The question here is which of 12 crystals that contain boron has a maximum zone-centre phonon frequency without LO shift of 706.50 cm⁻¹, to within 20.00 cm⁻¹. I calculated the maximum zone-centre phonon frequency without LO shift of the candidates one after another with PBEsol, using the unnamed plane-wave code.

The volume per atom of every candidate is known from earlier calculations and is given in the following table.

```
candidate        volume per atom (Å³)
InBP2 (P3m1)                    17.71
FeBO3 (R-3c)                     8.95
Al3BAsP3 (Pmm2)                 18.58
Li2InBS4 (I-4)                  18.46
GaBSb2 (R3m)                    22.92
B6AsN5 (Cm)                      7.02
NbVBC (R3m)                     10.33
TaVB2 (P-6m2)                   13.09
Ga7BAs8 (Pm)                    21.28
LiGeBO4 (I-4)                   10.02
HfTiB2 (P4/mmm)                 12.59
YPt6B2 (P6/mmm)                 16.08
```

Earlier results for crystals that contain boron show that those with a larger volume per atom mostly have a lower maximum zone-centre phonon frequency without LO shift. I used this trend to guide the choice of candidates.

I started the search with Al3BAsP3, whose maximum zone-centre phonon frequency without LO shift came out as 620.16 cm⁻¹.

With the result too low, I selected YPt6B2, which has a smaller volume per atom of 16.08 Å³. It yielded 650.99 cm⁻¹.

A linear estimate from the last two results places the target near a volume per atom of 11.58 Å³. The nearest remaining candidate is HfTiB2, with 12.59 Å³, which gave 633.17 cm⁻¹.

The result for HfTiB2 moved away from the target, contrary to the rule of thumb, so the volume per atom is evidently not all that matters. I continued the search nonetheless. With the result too low, I selected NbVBC, which has a smaller volume per atom of 10.33 Å³. It yielded 702.94 cm⁻¹.

This matches the target of 706.50 cm⁻¹ within the tolerance, so the search ended here after four runs.